# A target degree of spin polarisation near the Fermi level among crystals of two elements

We are looking for a crystal among 16 crystals of two elements whose degree of spin polarisation near the Fermi level is 50.49 % to within 3.00 %. The degree of spin polarisation near the Fermi level is calculated for one candidate after another, using LDA in PySCF. Keep in mind that a different method, PBE, was used to relax the crystal structures before these calculations were done. The table below gives the known mean atomic mass of each candidate.

```
candidate           mean atomic mass (u)
ErSb (rock salt)                   144.5
LaCo5 (P6/mmm)                      72.3
NdS (rock salt)                     88.2
MnGa (P4/mmm)                       62.3
TmSb (rock salt)                   145.3
TbTe (WC type)                     143.3
CoRu (CsCl type)                    80.0
GdCo5 (P6/mmm)                      75.3
DyBi (CsCl type)                   185.7
NdSe (rock salt)                   111.6
FeSi (NiAs type)                    42.0
DyBi (rock salt)                   185.7
FeSi (zinc blende)                  42.0
PrN (rock salt)                     77.5
TmN (rock salt)                     91.5
CoRu (P-3m1)                        80.0
```

Earlier results for crystals of two elements show that those with a higher mean atomic mass mostly have a higher degree of spin polarisation near the Fermi level. We used this to guide our choice of candidates. Our first choice is NdS, with a calculated degree of spin polarisation near the Fermi level of 90.95 %. That is too high. The next candidate should have a lower mean atomic mass, so we choose FeSi (NiAs type), with 42.0 u, and obtain 18.89 %. A linear estimate from the last two results points to a mean atomic mass of roughly 62.3 u. Among the crystals not yet calculated, MnGa is nearest at 62.3 u, and we obtain 30.15 %. Since we are below the target, we look for a higher mean atomic mass. For CoRu (CsCl type) it is 80.0 u, and the result is 49.49 %. So this is the crystal that was sought, and the search ends at this point.